Selection from crystals that contain chlorine for a given minimum direct gap

15 crystals that contain chlorine are candidates. Target minimum direct gap: 4.02 eV, within 0.20 eV. Each is calculated in turn with r2SCAN in VASP 6.6.1. The formation energy of each candidate is known from earlier calculations.

| candidate | formation energy (eV/atom) |
|---|---|
| Ba2TlPCl2 (P-6m2) | -1.608 |
| MgZn3Cl8 (Immm) | -1.485 |
| NaAgCl2 (P4/mmm) | -1.359 |
| Ca6Bi3Br2Cl (P31m) | -1.541 |
| Na3LiCl4 (P-43m) | -1.996 |
| Ag4Br3Cl (Pm-3m) | -0.557 |
| Ag2ICl (P3m1) | -0.483 |
| Tl2GeSnCl6 (Pm) | -1.104 |
| RbK2Cl3 (Immm) | -2.215 |
| YClO (P4/nmm) | -3.456 |
| CuBiCl4 (R-3m) | -0.725 |
| Cs2Cd2Br3Cl3 (Pmm2) | -1.669 |
| Cs2LiScCl6 (R-3m) | -2.385 |
| Cs2Sr2BrCl5 (I4/mmm) | -2.567 |
| LaCl3 (P6_3/m) | -2.785 |

For crystals that contain chlorine, earlier results link a higher formation energy mostly to a smaller minimum direct gap, which guides the next choice.

Run 1 is Na3LiCl4, with minimum direct gap at 5.72 eV.

The result is too high, so Tl2GeSnCl6 follows, its formation energy higher at -1.104 eV/atom. Result 3.41 eV.

By a straight line through the last two points, the target lies near -1.340 eV/atom in formation energy. NaAgCl2 (-1.359 eV/atom) is nearest and gives 3.93 eV.

This crystal lies within tolerance of the target, and the search is complete.